Among 8 crystals of space group Pmma, I looked for one with a band gap of 0.52 eV within 0.05 eV, calculating the band gap with PBEsol in the unnamed code for one candidate at a time. The following table gives the previously calculated mean nearest-neighbour distance for each candidate.

```
candidate,mean nearest-neighbour distance (Å)
LaZrNO2,2.143
TaMoN2,2.170
LaHfNO2,2.138
Li2ZnAl,2.626
SrCaGe2O6,2.032
SrCa,3.975
In3Ru2Pb,2.748
LaTiNO2,2.070
```

Earlier results for crystals of space group Pmma show that those with a larger mean nearest-neighbour distance mostly have a smaller band gap. I used this trend to guide the choice of candidates. The search opened with In3Ru2Pb, which yielded 0.00 eV. Since the result is below the target, the next candidate was TaMoN2, with a smaller mean nearest-neighbour distance of 2.170 Å. This gave 0.00 eV. This is too low, so I turned to a crystal with a smaller mean nearest-neighbour distance: SrCaGe2O6, whose mean nearest-neighbour distance is 2.032 Å. It gave 0.53 eV. This agrees with 0.52 eV within the tolerance, so no further candidates needed to be examined.